### A wanted band gap among crystals of space group Cm

We calculate the band gap of 10 crystals of space group Cm one after another, with PBE+D3 in GPAW, until one lands within 0.050 eV of 2.122 eV. The geometries are those relaxed beforehand with PBEsol.

The following list shows the mean atomic mass, known for all candidates.

```
candidate	mean atomic mass (u)
Zn4Be2TeSe3S2	59
Cd3TeSeS	96
Ga2In2As3P	78
Cd4TeS3	84
AlGaInSb3	96
Al5In2Sb5P2	74
Ga4AsP3	56
Al2In4Sb3P3	81
Al2Ga2SbAsP2	57
AlGaIn2O6	42
```

Earlier results on crystals of space group Cm guide the selection. Where the mean atomic mass is higher, the band gap is mostly smaller. The candidate Ga2In2As3P goes first and gives 0.000 eV. The result stays under the target. The next candidate, AlGaIn2O6, has a lower mean atomic mass (42 u) and gives 2.145 eV. This crystal is the one the search looks for, and the search ends after two runs.